# Which of the crystals of space group R-3 has the refractive index I want?

I had 8 crystals of space group R-3 and wanted one with a refractive index of 1.883, give or take 0.030. Using PBE+D3(BJ) in VASP 6.6.1, I calculated the refractive index for one candidate after another. Before choosing, it helps to look at the band gap of the candidates, which earlier calculations have already supplied. The table below gathers them.

```
candidate  band gap (eV)
SbI3               1.997
AsI3               1.977
SbCl3              3.354
YI3                2.622
BiI3               2.358
SbBr3              2.293
LaI3               2.807
PI3                1.941
```

To pick the next candidate, I leaned on a pattern seen in earlier results for crystals of space group R-3: where the band gap is larger, the refractive index is mostly lower.

I began with AsI3 and got 2.941. The result is above the target, so I picked LaI3, whose band gap is larger at 2.807 eV. It gives 2.061. The value is too high, so the next candidate has a larger band gap: SbCl3, at 3.354 eV, giving 1.881. With this, the search is over: this crystal is the one I was after.